### Finding the biaxial strain in the (001) plane that gives ScInN2 (C2/m) a target band gap

The question here is at which biaxial strain in the (001) plane the band gap of ScInN2 (C2/m) reaches 1.095 eV, within 0.020 eV, and we answer it with PBEsol calculations in CP2K. Before these calculations, all structures were relaxed with r2SCAN. Runs are only possible at the following settings: 0, +1.5, +3 and +4.5 %.

Starting from 0 %, the result is 1.142 eV.

The first run used the setting at the very end of the range, and its result came out too high. That leaves only the settings on one side of it, so the next run used +1.5 %, which gave 1.028 eV.

The search ends without a setting that meets the tolerance. The target of 1.095 eV lies between the results for the neighbouring settings 0 % and +1.5 %, but neither comes close enough. The nearer of the two is 0 %, with 1.142 eV, and a straight line between the two results reaches the target at about +0.6 %.